This brief seeks the pressure that brings the maximum zone-centre phonon frequency without LO shift of Zn2TeSe (P3m1) to 251.8 cm⁻¹ within 3.0 cm⁻¹, using PW91 in SIESTA. Calculations are restricted to 0, 2, 4, 6 and 8 GPa, with no values in between.

At 0 GPa, the first result is 210.9 cm⁻¹. Too low at the first, end-of-range setting. That leaves settings on one side only. The next, 4 GPa, gives 240.7 cm⁻¹. From the last two runs, a linear estimate places the target at roughly 5.5 GPa. The run at 6 GPa, the nearest setting, yields 245.8 cm⁻¹. Drawing a straight line through the last two results gives about 8.4 GPa, so the next run is at 8 GPa, the nearest setting. It gives 261.5 cm⁻¹. The search ends without a match. The target of 251.8 cm⁻¹ falls between the results for neighbouring settings 6 GPa and 8 GPa, yet both miss the tolerance. 6 GPa comes closest, with 245.8 cm⁻¹, and linear interpolation puts the target near 6.8 GPa.